We want the lattice parameter c of Si2GeN4 (Pm) at 7.7730 Å, within 0.0200 Å. Calculations with PET-OMAD-S in UPET tell us which share of Si replaced by Hf achieves this. The answer has to come from a fixed set of settings, because runs are possible only at 0, 25, 50, 75 and 100 %.

We start with 75 % and obtain 8.2160 Å. The value lies above the target. A single run gives no direction, so we add a second run at 100 %, which gives 8.3011 Å. The change goes the wrong way. On the other side, at 50 %, we find 7.9698 Å. If we draw a straight line through the last two results, it hits the target near 20 %. At 25 %, the nearest setting, we obtain 7.8122 Å. The last step goes the right way but not far enough, so we move on to 0 %. It gives 7.7673 Å. This is within the tolerance, so the search stops here. Between the runs, an interpolation places exactly 7.7730 Å at about 3.2 %.